The task was to identify, among 9 crystals of space group R-3m, a crystal with a minimum direct gap of 3.68 eV ± 0.09 eV. I calculated candidates one by one using AM05 in Quantum ESPRESSO 7.5. Before these calculations, I relaxed all structures with PBEsol.

For every candidate, the mean atomic mass was known beforehand. It is listed below.

| candidate | mean atomic mass (u) |
|---|---|
| ZrHfO4 | 55.6 |
| Mg3ZnO4 | 25.3 |
| Mg3ZnSe4 | 56.8 |
| NaLaSe2 | 80.0 |
| NaScO2 | 25.0 |
| Na5BrCl4 | 33.7 |
| GaAlN2 | 31.2 |
| LiAlO2 | 16.5 |
| NaYSe2 | 67.5 |

Among crystals of space group R-3m, earlier results indicate that a higher mean atomic mass usually comes with a smaller minimum direct gap. This tells me which candidate to try.

I started with Na5BrCl4 and obtained 4.32 eV.

Since the value exceeds the target, I took ZrHfO4, whose mean atomic mass is higher at 55.6 u. The result was 3.65 eV.

This is the crystal the search was meant to find, and no further candidates need checking.